# Searching among crystals of space group I4/mmm for a chosen bulk modulus

One at a time, 15 crystals of space group I4/mmm are examined with PBE in GPAW 26.7.0 to find a crystal whose bulk modulus comes to 224.04 GPa, within 9.00 GPa. The following table gives the formation energy for every candidate, taken from earlier calculations.

```
candidate   formation energy (eV/atom)
Zr3TiH8                          -0.55
Nb2Mo                            -0.10
CsK3I2Br2                        -1.70
Cd3Br4F2                         -1.25
Al2Co                            -0.41
NaYBi                            -0.59
K2MgI4                           -1.38
TiAl2                            -0.25
CsRb3I2Br2                       -1.73
VAl3                             -0.29
NbMo2                            -0.11
Sr4As2O                          -1.60
K5Ca2P3                          -0.53
HfAl3                            -0.39
NbRe2                            -0.02
```

Previous results for crystals of space group I4/mmm reveal that the formation energy and the bulk modulus tend to rise together, those with a higher formation energy mostly having a higher bulk modulus. This helps to narrow the search. The search starts with K2MgI4, which gives 12.81 GPa. With the value below the target, NbRe2 is chosen for its higher formation energy of -0.02 eV/atom. Its result is 293.28 GPa. Linear estimation gives a formation energy of about -0.36 eV/atom for the target. Among the candidates left, HfAl3 lies nearest at -0.39 eV/atom, and its result is 106.76 GPa. The target should lie near a formation energy of -0.16 eV/atom, by a straight line through the last two results. NbMo2 has -0.11 eV/atom, the nearest value left. The calculation gives 229.57 GPa. This is the crystal the search was meant to find, and it took four runs to reach it.